Which of 13 crystals that contain ruthenium has a c-axis Drude plasma energy of 2.9 eV, within 0.2 eV? To find out, we calculate the c-axis Drude plasma energy for one candidate after another with PBEsol in VASP 6.6.1.

The table below collects the Fermi velocity for every candidate, taken from earlier calculations.

\begin{tabular}{lrr}
\hline
candidate & structure & mean Fermi velocity (×10⁵ m/s) \\
\hline
PtRu3 & P-6m2 & 4.995 \\
AuRu & WC type & 3.266 \\
RuWN & R3m & 3.490 \\
PtRhRu2 & I4/mmm & 4.944 \\
Cu2Ru & CdI2 type & 4.345 \\
NbIrRu2 & P4/mmm & 4.838 \\
RhRu3 & R-3m & 5.719 \\
TiNbPtRu & P4mm & 3.460 \\
PtRu2 & CdI2 type & 5.215 \\
NiRu2 & P-3m1 & 3.637 \\
CoNi2Ru & R-3m & 2.843 \\
CoRu & P4/nmm & 3.732 \\
AlCuRu & I4mm & 2.947 \\
\hline
\end{tabular}

Earlier results for crystals that contain ruthenium show that those with a higher Fermi velocity mostly have a higher c-axis Drude plasma energy, and this guides which candidate to try next.

A first calculation for PtRu2 gives a c-axis Drude plasma energy of 6.2 eV. The target lies below this value. The next crystal should have a lower Fermi velocity, and RuWN, at 3.490 ×10⁵ m/s, is chosen. Its result is 2.9 eV. This is the crystal we were looking for, so the search ends here, after two runs.